The task was to find, by calculation with LDA in VASP, the strain along [111] under uniaxial stress at which CsPbF3 (cubic perovskite) has a uniaxial stress of -0.288 GPa within 0.030 GPa. Keep in mind that we can run it at -1, -0.5, +0.5 and +1 %, and at no other setting.

The first run, at +1 %, gave 0.263 GPa.

Up to now the value is too high. It is known that more stretching needs more tensile stress. Following that, the search moves on to -0.5 %, where the result is -0.134 GPa.

A linear estimate from the last two runs gives about -1.08 %. The next run was therefore at -1 %, the nearest available setting, with a result of -0.272 GPa.

This result is close enough to -0.288 GPa, so no further runs are needed. The search took three runs in total.